Target: a band gap of 3.126 eV within 0.010 eV for BaSrZr2O6 (Pmm2). Variable: biaxial strain in the (001) plane. Calculations: PBE, the unnamed code. Runs can be made only at -1.5, -0.75, 0, +0.75 and +1.5 %.

The first run is at 0 % and gives 3.256 eV. Above the target, with no direction known from a single run. Run 2, at +0.75 %: 3.188 eV. A straight line through the last two runs reaches the target at about +1.43 %. The nearest available setting is +1.5 %, which gives 3.126 eV. That meets the target of 3.126 eV within the tolerance, so no further run is needed.